At which biaxial strain in the (001) plane would the in-plane stress of VMoO5 (P4/n) come to 1.16 GPa, within 0.20 GPa? We answered this with rev-vdW-DF2 runs in VASP. Only the settings -2.4, -1.2, +1.2 and +2.4 % were accessible to the calculations.

The first run, at -1.2 %, gave -0.95 GPa.
The result so far was too low. It is known that more stretching needs more tensile stress, so +2.4 % was chosen next and gave 2.17 GPa.
Following a straight line through the previous two runs to about +1.2 %, we ran at the nearest setting, +1.2 %, and obtained 1.03 GPa.
At +1.2 %, with 1.03 GPa, the target of 1.16 GPa was met. The search took three runs.